# Finding the right share of Ba replaced by Pb for the density of Ba3PdO4 (I4/mmm)

To find the share of Ba replaced by Pb at which Ba3PdO4 (I4/mmm) has a density of 9.221 g/cm³ (within 0.200 g/cm³), I did a series of PBEsol runs with GPAW. I should mention that I'm limited to 0, 33.3, 66.7 and 100 %, and runs at any other setting aren't possible.

To begin with I did a run at 100 % and got 10.492 g/cm³. The first run used a setting at one end of the range, and its result was too high. That leaves only the settings on one side, so I tried 33.3 % next, which gave 7.861 g/cm³. Fitting a straight line to the last two runs points to about 68 %. The run at 66.7 %, as close to that as the settings allow, gave 9.099 g/cm³. That falls within the tolerance, so no further runs were needed.

All the runs are set out below in chronological order.

```
share replaced (%)  density (g/cm³)
100                          10.492
33.3                          7.861
66.7                          9.099
```